At which uniaxial strain along z does the band gap of MgS (rock salt) come to 3.29 eV, within 0.01 eV? We settle this by calculations with r2SCAN in the unnamed plane-wave code. Calculations are available only at the following settings: 0, +0.5, +1, +1.5 and +3 %.

Starting at 0 %, the result is 3.46 eV. Starting at the limit of the range, the first run gave too high a value. The remaining settings all lie on one side of it. Of these, +0.5 % comes next. Its run gives 3.43 eV.

A linear estimate from the last two points puts the target near +2.83 %, so we run at +3 %, the closest setting, and obtain 3.28 eV. Since this agrees with 3.29 eV within the tolerance, the search is complete after three runs.